Screening films that contain tellurium by ionisation energy

Which of 10 films that contain tellurium reaches an ionisation energy of 7.15 eV, within 0.09 eV? We answer by computing candidates in turn with LDA in GPAW 26.7.0. Before computing these properties, we relaxed each structure with HSE06. Known values of the band gap, from earlier calculations, are listed for each candidate in the table.

| candidate | crystal structure | film | band gap (eV) |
|---|---|---|---|
| Sn2Te5(100) | C2/m | 17.5 Å | 0.71 |
| Zn2BeTeSe2(11-20) | P3m1 | 9.9 Å | 1.74 |
| Pb3TeSe2(110) | P2/m | 3.8 Å | 0.23 |
| Sc2TeS2(010) | Immm | 7.6 Å | 1.07 |
| ZnAlSbTe(11-20) | R3m | 6.5 Å | 0.66 |
| Ga2GeTe(110) | I-42d | 12.6 Å | 0.50 |
| SrGeTeO6(11-20) | P312 | 10.2 Å | 1.84 |
| Ag2SnTe2Se(010) | Cmc2_1 | 6.7 Å | 0.78 |
| TeO2(100) | P2_12_12_1 | 10.7 Å | 2.73 |
| In2GeTe(110) | I-42d | 9.0 Å | 0.76 |

Earlier results for films that contain tellurium show that a larger band gap mostly goes with a higher ionisation energy. This trend guides the choice of candidates.

Sn2Te5(100) is calculated first. The result is 4.77 eV. Since the value is below the target, we try SrGeTeO6(11-20), with a larger band gap of 1.84 eV. This gives 7.09 eV. It matches 7.15 eV within the tolerance. The search ends after two runs.